# Search among crystals that contain oxygen for a specified value of the formation energy

The task is to identify which of 12 crystals that contain oxygen has a formation energy of -2.215 eV/atom within 0.050 eV/atom. Candidates are calculated one after another with PBEsol, using GPAW 26.7.0.

The following table lists the mean nearest-neighbour distance of the candidates as determined in earlier calculations.

| candidate | structure | mean nearest-neighbour distance (Å) |
|---|---|---|
| Ba2WTeO8 | I-4 | 1.9587 |
| SnO2 | P3_221 | 1.9506 |
| SrSnO3 | I4/mcm | 2.1578 |
| TaFeO4 | C2/m | 1.9131 |
| Ba2SrTeO6 | R-3 | 2.1430 |
| CaSnB2O6 | R-3 | 1.5477 |
| Sr3HfTi2O9 | P-3m1 | 2.1181 |
| BaMgZrHfO6 | I-4 | 2.1645 |
| Ba2ZrTiO6 | P4/mmm | 2.1731 |
| ZnWO4 | F-43m | 1.7931 |
| Ti2GeSnO8 | R3m | 1.7824 |
| Si2GeSnO8 | P3 | 1.6642 |

Earlier results for crystals that contain oxygen show that those with a larger mean nearest-neighbour distance mostly have a lower formation energy. This was used to guide the choice of candidates.

For ZnWO4, the first candidate, the formation energy is calculated to be -1.922 eV/atom. Since the value is too high, the search moves to a larger mean nearest-neighbour distance. For TaFeO4, with 1.9131 Å, -2.138 eV/atom is obtained. From a linear estimate, a mean nearest-neighbour distance of about 1.9559 Å is expected to give the target. The calculation is therefore performed for Ba2WTeO8 (1.9587 Å), the closest remaining candidate, giving -2.241 eV/atom. As this value lies within the tolerance of the target, the search among the crystals was concluded with this candidate.